Candidates are drawn from 11 crystals that contain indium, and for each in turn the volume per atom is calculated with PBE+D3 in CP2K 2026.2. The aim is a value of 13.277 Å³, within 0.500 Å³.

Each candidate's mean atomic mass, known beforehand, is given in the table below.

| candidate | structure | mean atomic mass (u) |
|---|---|---|
| GaInS2 | P-3m1 | 62.2 |
| LiInO | P4/mmm | 45.9 |
| AlInP2 | P3m1 | 50.9 |
| Al3In5Sb4As2P2 | Cm | 84.6 |
| MgInAg2 | Heusler | 88.7 |
| AlIn2P3 | I-4m2 | 58.3 |
| LaIn3 | Cu3Au type | 120.8 |
| In2O3 | R-3 | 55.5 |
| In2GeSnO6 | R3 | 51.7 |
| Al2In3As4P | R3m | 72.9 |
| InB6N7 | Fmm2 | 19.8 |

Within crystals that contain indium, earlier work shows that a larger volume per atom is mostly found together with a higher mean atomic mass, and candidates are chosen accordingly.

1. For InB6N7, the first candidate, the volume per atom comes out at 10.289 Å³.
2. The result falls short of the target. The next candidate is therefore LiInO, whose mean atomic mass is higher at 45.9 u, and it yields 13.465 Å³.

That result is within the tolerance, and this crystal is therefore the one sought.